### Target in-plane stress of Ta3VO10 (Pm): scan over biaxial strain in the (001) plane

Calculations with PET-MAD-S 1.6 in UPET were run for Ta3VO10 (Pm) to find the biaxial strain in the (001) plane giving an in-plane stress of -4.4 GPa, within 0.9 GPa. Runs could be carried out only at -3, -1.5, +1.5 and +3 %.

We started at -3 %, which gave -10.8 GPa.

Because more stretching needs more tensile stress, a value that was too low pointed towards -1.5 %. The run at -1.5 % gave -4.6 GPa.

With this result inside the tolerance, the search was complete after two runs.